Minimum direct gap of AlSb (zinc blende) as a function of biaxial strain in the (001) plane

The target is a minimum direct gap of 1.419 eV for AlSb (zinc blende), within 0.020 eV. I varied the biaxial strain in the (001) plane and calculated each setting with PBE in FLEUR MaX-R8.1. I took structures that had already been relaxed with LDA. I can only run it at -1.5, 0, +1.5 and +3 %.

The first run, at 0 %, gives 1.637 eV.

That is too high. One run doesn't show which way to go, so I made a second one at +1.5 %. It gives 1.425 eV.

That result meets the target within the tolerance. No further runs are needed.